# Tuning the density of HfTi2VO8 (Pmmm) by strain along [001] under uniaxial stress

This entry determines, by PBEsol calculations in VASP, the strain along [001] under uniaxial stress at which HfTi2VO8 (Pmmm) attains a density of 5.930 g/cm³ within 0.006 g/cm³. The available settings are limited to -3, -2, -1 and 0 %. No other settings can be run.

I start at 0 % and obtain 5.847 g/cm³.
So far the result is too low. It is known that stretching a crystal usually lowers its density. This points me to -2 %, and that run gives 5.934 g/cm³.
This result lies close enough to 5.930 g/cm³, and the search ends after two runs.